Finding the biaxial strain in the (001) plane that gives GeSnC2 (Cm) the wanted minimum direct gap

Here we search for the biaxial strain in the (001) plane that gives GeSnC2 (Cm) a minimum direct gap of 2.196 eV, within 0.009 eV. Each run is a calculation with r2SCAN in VASP. One practical point before we go on: calculations can be done only at -0.5, 0, +0.5 and +1 %.

Our first run is at 0 %. It gives 2.171 eV. Too low. To see which way the value moves, we need a second run, this time at +0.5 %. It gives 2.115 eV.

Moving in this direction made things worse, so next we try -0.5 %, on the other side, and get 2.215 eV. So the search ends without a match. The target, 2.196 eV, lies between the results of the neighbouring settings -0.5 % and 0 %, and neither is close enough. Of the two, -0.5 % comes closest with 2.215 eV. If we join the two results with a straight line, it crosses the target at about -0.28 %.

Below you will find all of the runs above, listed in the order in which they were done.

```
strain (%)	minimum direct gap (eV)
0	2.171
0.5	2.115
-0.5	2.215
```